We want to find the biaxial strain in the (100) plane that brings the mean nearest-neighbour distance of Ba2TiTaO6 (P4/mmm) to 2.163 Å, within 0.001 Å. The mean nearest-neighbour distance is calculated with MACE-MPA-0, using MACE. Only the settings -2.4, -1.2, 0, +1.2 and +2.4 % can be used for the calculations.

Starting at 0 %, the calculation gives 2.186 Å. With the result too high, the choice of the next setting follows from the fact that stretching a crystal usually moves its atoms apart. Running −2.4 % gives 2.163 Å. With this result inside the tolerance, the search for 2.163 Å is complete after two runs.